Selection of films with (111) faces by surface energy

Among 13 films with (111) faces, one with a surface energy of 0.9 J/m², within 0.1 J/m², was sought. Each candidate was calculated in turn with CHGNet 0.3.0 in the chgnet package.

Values of the mean nearest-neighbour distance were available from earlier calculations for all candidates. They are collected in the table below.

```
candidate,crystal structure,film,mean nearest-neighbour distance (Å)
Ru(111),fcc,19.6 Å,2.6435
Sn(111),fcc,8.2 Å,3.2990
MgTe2(111),Pa-3,4.1 Å,2.7537
Pd3Sn(111),Cu3Au type,13.8 Å,2.8056
Tb3Al(111),Cu3Au type,5.5 Å,3.1674
Cu2O(111),Pn-3m,5.0 Å,1.8332
Ni(111),fcc,16.0 Å,2.4686
ScPt3(111),Cu3Au type,4.6 Å,2.7391
MgAg3(111),Cu3Au type,7.2 Å,2.9134
Co(111),fcc,16.0 Å,2.4433
Cs2PtI6(111),Fm-3m,13.0 Å,3.0201
Mo(111),bcc,10.0 Å,2.6103
Au(111),fcc,9.6 Å,2.8785
```

The choice of the next candidate was guided by earlier results for films with (111) faces: in these, a larger mean nearest-neighbour distance was mostly found together with a lower surface energy.

MgTe2(111) was taken as the first candidate. Its surface energy was 0.3 J/m². Being too low, this pointed to a crystal with a smaller mean nearest-neighbour distance. The choice was Co(111), with 2.4433 Å, and it gave 1.3 J/m². A straight line through the last two results put the target at a mean nearest-neighbour distance of about 2.5675 Å. Of the crystals left, Mo(111) came nearest (2.6103 Å), and it gave 2.4 J/m². Mo(111) did not follow the rule of thumb, and its result lay further from the target. The mean nearest-neighbour distance was thus not all that counted, and the search went on. Since the value was too high, ScPt3(111) was calculated next, as its mean nearest-neighbour distance of 2.7391 Å was larger. The result was 1.0 J/m². With this, the crystal matching 0.9 J/m² had been found, after four runs.